The task is to find the biaxial strain in the (001) plane at which the strain normal to the plane of TaCo3Ru3W (P4mm) reaches 1.7 %, within 0.2 %. Calculations with r2SCAN in VASP 6.6.1 answer it. Only -1.5, -0.75, +0.75 and +1.5 % can be used. Other settings are not available for runs.

The first run is at +0.75 %. It gives -0.8 %. The value so far is too low. It is known that a crystal that is stretched in a plane usually gets thinner across it. The next setting is therefore -1.5 %. It gives 1.6 %. This lies within the tolerance. The search took two runs.